Here we're looking for the strain along [0001] under uniaxial stress that gives CoNiO2 (R-3m) a Fermi velocity of 1.50 ×10⁵ m/s, within 0.01 ×10⁵ m/s. The calculations are done with PBEsol in VASP. Keep in mind that the choices are -0.75, 0, +0.75 and +1.5 %. We can't do a run at any other setting.

The first run, at 0 %, gives 1.44 ×10⁵ m/s. The value is below the target, but one run doesn't tell us which way to move. At -0.75 % we get 1.38 ×10⁵ m/s.

From a straight line through the last two runs, the target should be around +0.75 %. We run at +0.75 %, the nearest available setting, and get 1.50 ×10⁵ m/s. This result meets the target within the tolerance, and with three runs made, we're finished.